This experiment determines, with PBEsol in VASP, the biaxial strain in the (0001) plane at which NaRhO2 (R-3m) has a minimum optical phonon frequency within 0.9 cm⁻¹ of 175.3 cm⁻¹. Calculations can be carried out at the following settings only: -3, -1.5, 0, +1.5 and +3 %.

First setting: −1.5 %. Result: 179.2 cm⁻¹. Too high. To learn which direction lowers it, the next run is at 0 %, which gives 174.7 cm⁻¹. That lies within the tolerance, and no further runs are needed. Interpolated between neighbouring runs, exactly 175.3 cm⁻¹ falls at about −0.20 %.